The share of S replaced by Te is varied until the maximum gap near the Fermi level of ZnS (wurtzite), calculated with r2SCAN in the unnamed code, lies within 0.100 eV of 2.809 eV. Calculations are available only at 0, 5.56, 12.5 and 25 %.

The first run, at 25 %, gives 0.767 eV.

Too low at the end of the range: the first run leaves only one side to search. Running 12.5 % next gives 2.092 eV.

A straight line through the last two runs reaches the target at about 5.7 %. The nearest available setting, 5.56 %, gives 2.510 eV.

By a straight line through the last two points the target lies at about 0.6 %. The run at 0 %, nearest to it, gives 2.778 eV.

This is within the tolerance, so the search ends after four runs.

The complete set of runs, in chronological order, is given in the table.

| share replaced (%) | max. gap near the Fermi level (eV) |
|---|---|
| 25 | 0.767 |
| 12.5 | 2.092 |
| 5.56 | 2.510 |
| 0 | 2.778 |